Aim: find the biaxial strain in the (001) plane at which TaTe4 (P4/mcc) has a mean nearest-neighbour distance of 2.8556 Å, within 0.0008 Å. Method: PBEsol, run in VASP. Calculations are limited to -3.6, -2.4, -1.2 and 0 %.

The first run, at 0 %, gives 2.8657 Å.

The value so far is too high. Since stretching a crystal usually moves its atoms apart, the next setting is -1.2 %, on the side this points to. It gives 2.8611 Å.

On a linear estimate the target lies at about -2.6 %. The nearest setting that can be used is -2.4 %. It gives 2.8559 Å.

That is within the tolerance, so the search ends here.